Runs with PET-OMAD-S in UPET search for the strain along [001] under uniaxial stress that brings the transverse strain of InPS4 (I-4) to -1.48 %, within 0.10 %. Runs are possible only at -3, -1.5, +1.5 and +3 %.

Starting at -3 % yields 1.51 %. So far the result is too high, and a crystal that is stretched in one direction usually shrinks across it. That points to +1.5 %, which gives -0.76 %.

Drawing a straight line through the last two results puts the target at about +2.9 %. The run at +3 %, the nearest setting, gives -1.48 %. Close enough to -1.48 %. The search stops after three runs.

Every run mentioned so far is collected in the following table, first to last.

\begin{tabular}{lr}
\hline
strain (\%) & transverse strain (\%) \\
\hline
-3 & 1.51 \\
1.5 & -0.76 \\
3 & -1.48 \\
\hline
\end{tabular}